Task: find the pressure that gave GaBAsN (P-6m2) a density of 4.06 g/cm³, to within 0.02 g/cm³. The calculations were done with r2SCAN+rVV10 in VASP. Runs could be carried out only at 0, 0.5, 1, 1.5 and 2 GPa, so the search was restricted to these settings.

The first run, at 0.5 GPa, gave 4.11 g/cm³. The result so far was too high. Since pressure raises the density, the next run used 0 GPa, which gave 4.03 g/cm³. No setting met the target. The results for 0 GPa and 0.5 GPa, two neighbouring settings, bracketed 4.06 g/cm³, but both lay outside the tolerance. The nearest was 0 GPa at 4.03 g/cm³, and linear interpolation between them put the target at roughly 0.19 GPa.